# SrSn2PbO6 (Amm2): choosing the strain along [010] under uniaxial stress to obtain a given minimum direct gap

We seek the strain along [010] under uniaxial stress at which SrSn2PbO6 (Amm2) attains a minimum direct gap of 1.91 eV, within 0.01 eV, using PBE+D3(BJ) calculations in CP2K. The crystal structures had previously been relaxed with PBE. Calculations are, however, available only at -1.5, 0, +1.5 and +3 %, so the answer must be drawn from these settings alone.

The calculation at -1.5 % returns 1.96 eV. At the extreme setting tried first, the value came out too high. This leaves only the settings on one side of it, and of these 0 % is the next to be tried, yielding 1.95 eV. The change was in the right sense but too small, and +1.5 %, beyond the last setting, is tried next. This yields 1.90 eV. This falls within the tolerance, and the search concludes after three runs. The runs, interpolated, suggest that 1.91 eV itself corresponds to approximately +1.20 %.